The target is a lattice parameter a of 3.923 Å, within 0.040 Å. There are 9 crystals of space group I4/mmm to choose from. Each is calculated in turn with vdW-DF-cx in VASP.

The following table lists the candidates with their mean atomic mass, known beforehand.

<table>
<tr><th>candidate</th><th>mean atomic mass (u)</th></tr>
<tr><td>BaMn2Pb2</td><td>132</td></tr>
<tr><td>BaPt2B2</td><td>110</td></tr>
<tr><td>BaMn2Sn2</td><td>97</td></tr>
<tr><td>Cu3Si</td><td>55</td></tr>
<tr><td>BaIr2B2</td><td>109</td></tr>
<tr><td>BaMn2In2</td><td>95</td></tr>
<tr><td>Cu3Ge</td><td>66</td></tr>
<tr><td>ScCu3</td><td>59</td></tr>
<tr><td>Cu3Sn</td><td>77</td></tr>
</table>

Earlier results for crystals of space group I4/mmm show a trend. Those with a higher mean atomic mass mostly have a larger lattice parameter a. We use this to guide the choice.

The search begins with BaMn2In2. Its lattice parameter a is 4.509 Å.

The value exceeds the target. ScCu3, whose mean atomic mass is lower at 59 u, is calculated next. It gives 3.884 Å.

This is the crystal we were looking for. No more candidates are needed.